### Setting the biaxial strain in the (0001) plane to obtain a target volume per atom for SrRu2O6 (P-31m)

Our question concerns SrRu2O6 (P-31m): what biaxial strain in the (0001) plane brings its volume per atom to 13.300 Å³, give or take 0.020 Å³? To find out, we run r2SCAN calculations in the unnamed plane-wave code. The calculations in this exercise can only be run at the following settings: -4.5, -3, -1.5 and 0 %.

At 0 %, where we start, the calculation gives 13.585 Å³. Since the value is too high and stretching a crystal usually gives it more volume, there is no need to test settings on the other side. The next run, at -3 %, produces 13.375 Å³. The linear estimate based on the last two runs is about -4.1 %. Since -4.5 % is the nearest setting we have, we run there and find 13.259 Å³. Since -4.5 % and -3 % are neighbouring settings and neither of their results comes within the tolerance of the target, there is nothing left to try, even though the target of 13.300 Å³ lies between them. We therefore record -4.5 %, with 13.259 Å³, as the closest setting, and note that linear interpolation puts the target at about -4.0 %.